For InTe (rock salt), the pressure is varied until the volume per atom comes to 28.67 Å³ within 0.05 Å³. Runs use GPAW with PBEsol. Calculations can be run at 0, 0.5, 1 and 2 GPa and at no other settings.

The search starts at 0 GPa with a result of 28.94 Å³. So far the value is too high. Given that pressure lowers the volume per atom, 0.5 GPa is run next and produces 28.66 Å³. That is close enough to 28.67 Å³, and no further runs are made. Interpolation between the runs puts an exact 28.67 Å³ at about 0.482 GPa.